Which strain along [0001] under uniaxial stress brings the band gap of Al2O3 (R-3c) to 7.588 eV? We accept results within 0.030 eV. Each run is done with GPAW 26.7.0 at the HSE06@PBE level. The geometries come from an earlier relaxation with PBE. Runs can be done at 0, +1.5, +3 and +4.5 % and nowhere else. Any answer has to come from one of these settings.

At 0 %, the first calculation gives 7.687 eV.

Run one sat at the edge of the available settings. The value it gave was too high. So the search can only move one way from here. Next up is +1.5 %, which gives 7.568 eV.

This matches 7.588 eV within the tolerance. No further runs are needed.

If exactly 7.588 eV is needed, interpolation points to about +1.25 %.